Question: at which biaxial strain in the (001) plane does the volume per atom of Hf4CN3 (C2/m) reach 11.621 Å³, within 0.030 Å³? Calculations with CHGNet 0.3.0 in the chgnet package answer it. The calculations can be done at -3, -1.5, 0, +1.5 and +3 % and at no other setting.

The search begins at -1.5 %, with a result of 11.773 Å³.

Because stretching a crystal usually gives it more volume and the current value is too high, the next setting to try is -3 %. This yields 11.627 Å³.

The target was 11.621 Å³. This result is within the tolerance, so the search ends.